Which of these 10 crystals of space group Pmmm reaches a Young's modulus of 130 GPa (within 8 GPa)? We check one candidate after another with PET-OMat-S calculations in UPET.

Earlier calculations give the mean nearest-neighbour distance for each candidate:

| candidate | mean nearest-neighbour distance (Å) |
|---|---|
| TiAlCoRh | 2.576 |
| CsPbI2Cl | 3.287 |
| TiTaAlRu | 2.709 |
| Mn3In2Re3C2 | 2.189 |
| Hf3VO8 | 2.142 |
| Hf2GaRh | 2.857 |
| Al3Co4Ge | 2.455 |
| MnFe2Ni5Ir4 | 2.565 |
| Ta3Nb4W | 2.836 |
| CoCuPdPt | 2.635 |

In earlier results for crystals of space group Pmmm, the crystals with a lower Young's modulus were mostly the ones with a larger mean nearest-neighbour distance, so we use the mean nearest-neighbour distance to guide the search.

First up is Ta3Nb4W, with a Young's modulus of 70 GPa. Since that falls short, we go for a smaller mean nearest-neighbour distance. TiAlCoRh, with a mean nearest-neighbour distance of 2.576 Å, gives 173 GPa. A straight line through the last two results puts the target at a mean nearest-neighbour distance of about 2.685 Å. Of the candidates left, TiTaAlRu comes nearest (2.709 Å), and it gives 166 GPa. After three runs, the search ends without a hit. The results and the search rule point to a mean nearest-neighbour distance between 2.709 Å and 2.836 Å for the crystal we are after, and no candidate left on the list sits there. Closest result: TiTaAlRu, with 166 GPa.